**The formation energy of crystals that contain cadmium: locating a target value**

Among 13 crystals that contain cadmium, one is to be found whose formation energy equals -1.1685 eV/atom within a tolerance of 0.0800 eV/atom. The candidates are calculated one after another, with vdW-DF-C09 in SIESTA 5.4.2. The volume per atom of each candidate is known from earlier calculations and is listed in the table below.

| candidate | volume per atom (Å³) |
|---|---|
| Mg2Zn2CdO5 (Imm2) | 12.80 |
| Cd4SnS5 (R-3m) | 20.74 |
| Cd2SO (P4/mmm) | 16.55 |
| Cd3Sn5Se8 (Fmm2) | 26.68 |
| CdSb2 (Pna2_1) | 35.06 |
| Cd3Sn5O8 (Fmm2) | 17.24 |
| Cd3TeSe2 (I-4m2) | 30.45 |
| CdSe (wurtzite) | 28.00 |
| Cd3Sn5S8 (Fmm2) | 23.52 |
| Mg2CdCl6 (P-31m) | 22.68 |
| CdSn3O4 (C2/m) | 16.11 |
| Nb6InCd (Pm-3) | 18.20 |
| Cd4HgTe5 (Cm) | 33.90 |

Earlier results for crystals that contain cadmium show that those with a larger volume per atom mostly have a higher formation energy. This is used to guide the choice of the next candidate.

For Cd4HgTe5, taken first, the formation energy comes out as -0.1943 eV/atom. Since the result exceeds the target, the next candidate should have a smaller volume per atom. Cd3Sn5S8 is chosen (23.52 Å³), and -0.4570 eV/atom is obtained. A value above the target calls for a crystal with a smaller volume per atom. The choice falls on CdSn3O4 (16.11 Å³), which yields -1.2596 eV/atom. The linear estimate from the last two results is a volume per atom of about 16.95 Å³. Since Cd3Sn5O8, at 17.24 Å³, is the closest candidate remaining, it is calculated next, giving -1.1857 eV/atom. The search is concluded here, as this crystal gives the required value.